For BSb (single layer), which biaxial strain in its plane gives an ionisation energy of 4.652 eV? A result within 0.007 eV counts. We find out with LDA in Quantum ESPRESSO 7.5. The calculations can be done at -1, 0, +1 and +2 %. No other settings are available.

Our first setting is +2 %. It gives 4.797 eV.
Since the first setting was at the end of the list and gave a value that is too high, the remaining settings all lie on one side. We take 0 %. The result is 4.703 eV.
From the last two runs, a linear estimate puts the target at about -1.1 %. We take -1 %, the closest available. It gives 4.651 eV.
This is close enough to the target of 4.652 eV, and we stop after three runs.